Our question is at what biaxial strain in the (0001) plane the mean nearest-neighbour distance of AlGaSbAs (P3m1) reaches 2.5615 Å, allowing a tolerance of 0.0020 Å. To answer it, we run calculations with PET-OMat-S in UPET. Only -1.6, -0.8, 0, +0.8 and +1.6 % are available as settings for the runs, and any answer must be chosen from among them.

We begin with a first run at 0 %, which gives 2.5455 Å. Because the current value is too low, we need to push it the other way. Here a basic physical fact helps: stretching a crystal usually moves its atoms apart. Following it, we choose +1.6 % and obtain 2.5621 Å. That result is close enough to the target, 2.5615 Å, and the search ends after two runs. For a more precise answer, interpolation between the runs puts exactly 2.5615 Å at about +1.542 %.